# Determination of the biaxial strain in the (001) plane at which GaInSe2 (I222) attains a target density

The biaxial strain in the (001) plane at which the density of GaInSe2 (I222) reaches 5.49 g/cm³, within 0.01 g/cm³, was sought by calculations at the r2SCAN level with VASP 6.6.1. The accessible settings are restricted to -0.75, 0, +0.75 and +1.5 %, and no runs are possible at any other value.

A first calculation was made at 0 %, yielding 5.44 g/cm³. So far the result is too low. It is known that stretching a crystal usually lowers its density. Accordingly, −0.75 % is chosen as the next setting, and 5.49 g/cm³ is obtained. This lies within the tolerance, and the search is ended.